The task is to find the biaxial strain in the (001) plane for which the density of Mg2ZnCdO4 (Pm) equals 4.453 g/cm³, allowing 0.009 g/cm³. Runs are done with SevenNet-l3i5 in SevenNet. Calculations are limited to the settings -2, -1, 0, +1 and +2 %.

Began at 0 % and got 4.500 g/cm³. The result is too high, and stretching a crystal usually lowers its density. Moved to +2 % accordingly, which gives 4.415 g/cm³. A straight line through the last two runs reaches the target at about +1.1 %. Nearest available setting is +1 %, which gives 4.457 g/cm³. This is close enough to 4.453 g/cm³, so the search ends here, after three runs.